Value of biaxial strain in the (001) plane giving a required volume per atom for SiSn2Pb (Pmm2)

At which biaxial strain in the (001) plane does the volume per atom of SiSn2Pb (Pmm2) reach 33.774 Å³, within 0.050 Å³? Calculations with PBE in GPAW 26.7.0 answer this. The settings open to calculation are -1.5, -0.75, 0, +0.75 and +1.5 %, and no others.

A first run at +1.5 % yields 34.059 Å³. The value so far is too high. Since stretching a crystal usually gives it more volume, the next run uses 0 %, which gives 33.547 Å³.

A straight line through the last two runs reaches the target at about +0.67 %. The nearest available setting, +0.75 %, gives 33.803 Å³. This is within the tolerance. The search is complete after three runs.